Finding the share of Ge replaced by Si that gives GeO2 (rutile) a chosen band gap

The goal here is to find the share of Ge replaced by Si at which GeO2 (rutile) has a band gap of 2.200 eV, within 0.200 eV. We answer this with PBEsol, using Quantum ESPRESSO. Calculations are available at 0, 25, 50, 75 and 100 % and at no other settings.

A first calculation at 100 % yields 5.371 eV. The first run used a setting at one end of the range, and its value came out too high. Only settings on one side remain, so the next run uses 50 %. It gives 3.024 eV. A linear estimate from the last two runs puts the target near 32 %. The nearest setting we can use is 25 %. It gives 2.271 eV. That is close enough to 2.200 eV, and no further runs are needed.